## The band gap of crystals that contain yttrium: a search for a target value

Out of 9 crystals that contain yttrium, we look for a crystal whose band gap comes to 0.91 eV, allowing 0.20 eV. Its band gap is computed candidate by candidate with HSE06@PBE in GPAW. It should be kept in mind that the geometries come from a prior relaxation with r2SCAN. We already have the mean atomic mass for all candidates, and it is listed below.

```
candidate         mean atomic mass (u)
Y2O3 (P-42_1c)                   45.16
YTlTe2 (I4/mcm)                 137.12
LaLu2YO6 (Pm)                    67.38
YAlO3 (Pnma)                     32.78
LaYNb2O8 (P2)                    45.13
Li3YBr6 (Fm-3m)                  58.91
LaYZr2O7 (Imma)                  47.48
Y3Au3Sb4 (I-43d)                134.47
YGaP2 (P-4m2)                    55.14
```

Since earlier results for crystals that contain yttrium show that a higher mean atomic mass mostly goes with a smaller band gap, the mean atomic mass of each candidate serves as a guide in choosing which one to try.

Taking Li3YBr6 first, we obtain 3.99 eV. That result is too high, so a crystal with a higher mean atomic mass comes next: Y3Au3Sb4, whose mean atomic mass is 134.47 u. It gives 1.00 eV. For Y3Au3Sb4 we obtain 1.00 eV, close enough to 0.91 eV, so the search is complete after two runs.